### Which of the crystals of space group R3m that contain selenium comes closest to the wanted maximum zone-centre phonon frequency without LO shift

Among 15 crystals of space group R3m that contain selenium, one is sought whose maximum zone-centre phonon frequency without LO shift equals 224 cm⁻¹ to within 6 cm⁻¹. Candidates are calculated one by one with PET-MAD-S 1.6+D3(BJ) in UPET. For each candidate, the bulk modulus is already available from previous calculations.

| candidate | bulk modulus (GPa) |
|---|---|
| Zn2Cd2SeS3 | 64 |
| ZnPbTeSe | 23 |
| Zn2Hg2SeS3 | 63 |
| Mg7Se3S4 | 54 |
| InSbSe3 | 39 |
| ZnHgTeSe | 48 |
| Bi2TeSeS | 36 |
| Bi2Sb2Te5Se | 31 |
| Zn2Cd3Se2S3 | 61 |
| BiAsTe2Se | 33 |
| Zn4Te3Se | 52 |
| ScSbTeSe2 | 40 |
| ScBiTe2Se | 38 |
| MgCd4Te3Se2 | 42 |
| In4TeSe2S | 29 |

Earlier results for crystals of space group R3m that contain selenium show that those with a higher bulk modulus mostly have a higher maximum zone-centre phonon frequency without LO shift. This guides the choice. Starting with MgCd4Te3Se2, the result is 308 cm⁻¹. The value lies above the target. Next comes ZnPbTeSe, which has a lower bulk modulus, namely 23 GPa, and gives 223 cm⁻¹. The search is complete. This crystal is the one that was looked for.